Finding the share of Te replaced by S that gives In2TeC (R3m) the wanted lattice parameter a

The question addressed here is at which share of Te replaced by S the lattice parameter a of In2TeC (R3m) reaches 6.753 Å, within 0.010 Å, and calculations with CP2K at the revPBE+D3(BJ) level are used to answer it. Only the settings 0, 33.3, 66.7 and 100 % are accessible to the calculations, which restricts the comparison to these points.

Starting at 66.7 %, one obtains 6.666 Å. The result falls short of the target, but one run alone does not reveal which way to move, so a further calculation at 100 % follows and gives 6.590 Å. On a linear estimate the target lies at about 29 %, and at 33.3 %, the nearest setting available, one obtains 6.758 Å. This lies within the tolerance, and the search ended there.